Finding the pressure that gives C4S3Cl4 (P-1) the wanted minimum direct gap

At which pressure does the minimum direct gap of C4S3Cl4 (P-1) reach 3.234 eV, within 0.010 eV? We answer this with HSE06+D3 calculations in VASP 6.6.1. We can run calculations at 0, 1, 2 and 3 GPa, and at no other settings.

At 0 GPa, the starting point, the result is 3.333 eV. With the first run already at an end of the range and its value too high, there was just one direction left to go. Moving that way to 2 GPa gave 3.147 eV. A linear estimate through the two most recent results points to about 1.1 GPa. At 1 GPa, the nearest setting available, we get 3.231 eV. The result falls within the tolerance, which completes the search in three runs.